Our aim is a mean nearest-neighbour distance of 1.618 Å for BeO (P4_2/mnm), within 0.002 Å, by choosing the biaxial strain in the (110) plane. We find the right setting through PBEsol calculations done with the unnamed code. Only the following settings can be computed: 0, +1.5, +3 and +4.5 %.

At +4.5 %, the first calculation yields 1.664 Å. We know that stretching a crystal usually moves its atoms apart. With the current value too high, this points to +1.5 % as the next setting, and the run there gives 1.632 Å. A linear estimate from the last two runs points to about +0.2 %. The nearest setting we can use is 0 %, and it gives 1.617 Å. With this, the target of 1.618 Å is met within the tolerance, and we stop.